The aim is to find, among 14 crystals that contain oxygen, a crystal whose density comes to 9.34 g/cm³ within 0.20 g/cm³. The density of one candidate at a time is calculated with SevenNet-0+D3(BJ) in SevenNet.

The table below gives the mean atomic mass of each candidate, which was already known before the search began.

```
candidate     structure  mean atomic mass (u)
YScAl2O6          I-42m                  28.4
Al2SbAsO8          P222                  31.6
Li2Nb4O11          C2/m                  33.0
ScAl2BiO6        P2_1/c                  40.4
MgCd5O6              C2                  56.9
TaGaO4             P2/c                  52.4
HfO2           P4_2/mnm                  70.2
LuNbO4            P-4m2                  55.3
NaHSeO4          P2_1/c                  23.9
MgZnRh4O8         F-43m                  45.0
HfGeO4           I4_1/a                  52.5
MgCdGe2O6            R3                  37.8
BaSr2MgSi2O8      P-3m1                  37.2
KLiBi2O6             R3                  56.0
```

Among crystals that contain oxygen, earlier results indicate that a higher mean atomic mass mostly goes with a higher density, so the search was steered by the mean atomic mass of each candidate.

The search starts with MgCd5O6, whose density comes out at 5.97 g/cm³. That result is too low, so the next candidate is a crystal with a higher mean atomic mass: HfO2, whose mean atomic mass is 70.2 u. It gives 9.29 g/cm³. This crystal is the one that was looked for, and the search stopped here.